The biaxial strain in the (11-20) plane at which SiC (P6_3mc) reaches a target mean nearest-neighbour distance

At which biaxial strain in the (11-20) plane does the mean nearest-neighbour distance of SiC (P6_3mc) come to 1.898 Å? We accept results within 0.001 Å. The calculations use PBEsol in VASP 6.6.1. The runs are limited to 0, +0.8, +1.6 and +2.4 %.

At 0 %, the first run gives 1.886 Å. It is known that stretching a crystal usually moves its atoms apart. The current value is too low, so the next setting was +1.6 %. This run gave 1.896 Å. We moved in the right direction but did not reach the target. So we continue to +2.4 %. The result is 1.901 Å. The search ends without a match. The target is 1.898 Å. The results for +1.6 % and +2.4 % lie on either side of it, but neither is close enough. The best is +1.6 %, which gave 1.896 Å. Linear interpolation puts the target at about +1.92 %.